The aim is to find the share of Ag replaced by Pt that brings the bulk modulus of TaAg4 (I4/m) to 244 GPa, within 7 GPa. Each run is a SevenNet-0 calculation in SevenNet. For reference, the available settings are 0, 50, 75 and 100 %, and no others.

A first run is made at 50 %. The result is 190 GPa. This is too low. One run does not show which way to go, so a second run is made at 100 %. It gives 247 GPa.

That is close enough to the target of 244 GPa, and the search stops here. By interpolation, the value would equal 244 GPa at about 97.4 %.